Which of 10 crystals that contain strontium has a shear modulus of 68.18 GPa, within 1.00 GPa? To answer this, the shear modulus of one candidate after another is calculated with CHGNet 0.3.0 in the chgnet package.

The volume per atom of each candidate is already known from earlier calculations and is listed in the table below.

```
candidate,structure,volume per atom (Å³)
SrNbO3,cubic perovskite,13.659
Sr3FeTeO7,I4mm,14.623
SrTiFe2O6,P4/mmm,11.208
Sr4MnCuO6,C2/m,15.236
Sr3PbO,Pm-3m,28.423
Sr2TiMnO6,P4/mmm,11.962
Sr3TeO6,R-3,15.513
Sr3Zr2HfO9,P4/mmm,14.610
BaSrHf2O6,P4/mmm,14.550
Sr3HfVO7,I4mm,14.121
```

The search is guided by a trend seen in earlier results for crystals that contain strontium, where a larger volume per atom mostly comes with a lower shear modulus.

The first calculation, for BaSrHf2O6, yields a shear modulus of 79.58 GPa.

The result lies above the target, so the next choice is Sr4MnCuO6, with a larger volume per atom of 15.236 Å³. This gives 40.08 GPa.

As the result falls short of the target, we turn to a crystal with a smaller volume per atom, namely Sr3Zr2HfO9 (14.610 Å³), which yields 68.34 GPa.

Its result matches the target of 68.18 GPa within the tolerance, so the search stops after three runs with this crystal.